Reaching a chosen strain normal to the plane in Mg2Zn3Hg3S8 (P3m1) by adjusting biaxial strain in the (0001) plane

The question here concerns Mg2Zn3Hg3S8 (P3m1): what biaxial strain in the (0001) plane brings its strain normal to the plane to 1.62 %, give or take 0.20 %? Calculations with PBE, carried out in SIESTA 5.4.2, provide the answer. Runs can be made at -2, -1, +1 and +2 %, but not at values in between or beyond these.

Starting at +2 %, we obtain -1.62 %.

The result up to this point is too low. It is known that a crystal that is stretched in a plane usually gets thinner across it, so the setting has to be shifted accordingly, and with +1 % the calculation gives -0.81 %.

A linear estimate from the last two runs places the target at roughly -2.0 %, so the next run is at the nearest available setting, -2 %. It gives 1.60 %.

Since this is within the tolerance, no further runs are needed, and the search ends after three runs.